Target: a Fermi velocity of 2.0 ×10⁵ m/s, within 0.1 ×10⁵ m/s, for one of 8 crystals that contain oxygen. Calculations are done one at a time with LDA in FLEUR MaX-R8.1. Relaxation of the structures was done separately, with r2SCAN+D3(BJ), before the runs listed here.

The mean atomic mass, already known, is listed for each candidate:

```
candidate         mean atomic mass (u)
ScAgO2 (P4/mmm)                  46.21
CuO2 (R-3m)                      31.85
TaO2 (CdI2 type)                 70.98
InAuO2 (P4/mmm)                  85.95
AlAuO2 (P4/mmm)                  63.99
CoO2 (CdI2 type)                 30.31
GaAgO2 (P4/mmm)                  52.40
HgO (rock salt)                 108.29
```

Choice of candidate uses a trend from earlier results: among crystals that contain oxygen, those with a higher mean atomic mass mostly have a higher Fermi velocity. Run 1 is HgO. Result: 3.3 ×10⁵ m/s. To bring the value down, GaAgO2 is chosen (mean atomic mass 52.40 u, lower). Result: 2.0 ×10⁵ m/s. It meets the target of 2.0 ×10⁵ m/s. This is the crystal sought.